At which biaxial strain in the (0001) plane does the strain normal to the plane of ZnS (wurtzite) reach 0.543 %, within 0.100 %? Calculations with PET-OMat-S in UPET answer this. Only the values -2, -1, +1 and +2 % can be sampled in the calculations.

At +1 %, the first run gives -0.589 %. The last value was too low. It is known that a crystal that is stretched in a plane usually gets thinner across it. This points to -2 % as the next setting. The run gave 1.161 %. A straight line through the last two runs reaches the target at about -0.9 %. The nearest available setting is -1 %, which gives 0.596 %. This value is close enough to the target. The search is complete after three runs.

For reference, every run is listed below in the order it was made.

```
strain (%)  normal strain (%)
1                      -0.589
-2                      1.161
-1                      0.596
```